A target volume per atom among crystals that contain hafnium

The aim is to find, among 10 crystals that contain hafnium, a crystal whose volume per atom is 13.10 Å³ within 0.20 Å³. We calculate one candidate after another, using PET-OMAD-S in UPET. The table below lists the known mean atomic mass of each candidate.

| candidate | structure | mean atomic mass (u) |
|---|---|---|
| ZrHf3Ti2N6 | C2/m | 67 |
| Zr7HfC2N6 | Pm | 58 |
| HfTiWC | P-6m2 | 106 |
| Hf2Ge2SeS | P4mm | 102 |
| HfSn5N8 | F-43m | 63 |
| Hf4ZnAlGa5Ag | P-1 | 105 |
| Hf3TiH8 | I4/mmm | 49 |
| HfNbN2 | R-3m | 75 |
| Y2Hf2O7 | Fd-3m | 59 |
| Hf3Ti3C4 | P3m1 | 73 |

Among crystals that contain hafnium, a higher mean atomic mass has mostly gone together with a larger volume per atom in earlier results. This helps us decide which candidate to try.

For the first candidate, Y2Hf2O7, the calculation gives 12.74 Å³. That is too low, so next comes a crystal with a higher mean atomic mass: HfSn5N8, whose mean atomic mass is 63 u. It gives 13.18 Å³. The value agrees with the target within the tolerance, and the search is complete after two runs.